## On the shear strain between [010] and [100] at which Sc2InN3 (C2/m) attains a prescribed minimum direct gap

We seek the shear strain between [010] and [100] at which Sc2InN3 (C2/m) attains a minimum direct gap of 0.75 eV, within 0.01 eV, using PBEsol calculations in VASP 6.6.1. Calculations are, however, available only at 0, +1.5, +3 and +4.5 %, so the answer must be drawn from these settings alone.

A first calculation at 0 % produces 0.78 eV. +3 % is taken next, because the first run, made at the outermost setting, returned a value that was too high and so left only one direction open. The value at +3 % is 0.70 eV. A straight line through the last two runs reaches the target at about +1.1 %. The nearest available setting is +1.5 %, which gives 0.75 eV. As this is within the tolerance of the target, the search is complete, having required three runs in all.